The question addressed here is what biaxial strain in the (010) plane gives Zn4S3O (Cm) a volume per atom of 16.859 Å³, allowing a deviation of 0.040 Å³. It is answered by calculations with PBEsol+D3 in SIESTA 5.4.2. The available settings are limited to -2.4, -1.2, 0, +1.2 and +2.4 %.

At 0 %, the initial calculation yields 17.047 Å³.

So far the value is too high. It is known that stretching a crystal usually gives it more volume. The search therefore continues with -2.4 %, and the result is 16.672 Å³.

According to a straight line through the last two values, the target should be met at roughly -1.2 %. The run at -1.2 %, the nearest setting available, gives 16.857 Å³.

This value meets the target within the tolerance, and the search is therefore complete.